This section describes a search: at which share of Te replaced by S does the formation energy of Sc2GeTe3Se (Imm2) come to -1.00 eV/atom, within 0.02 eV/atom? The calculations were done with PBEsol, using GPAW. Keep in mind that calculations can be run only at 0, 33.3, 66.7 and 100 %, so the answer has to be one of these settings.

We start at 0 % and obtain -0.90 eV/atom. Because the first run already sat at the end of the range and came out too high, every remaining setting lies on one side of it. We therefore continued with 66.7 % and obtained -1.19 eV/atom.

A straight line through the last two runs reaches the target at about 23 %. The nearest available setting is 33.3 %, which gives -1.01 eV/atom. This meets the target of -1.00 eV/atom within the tolerance, so no further runs are needed.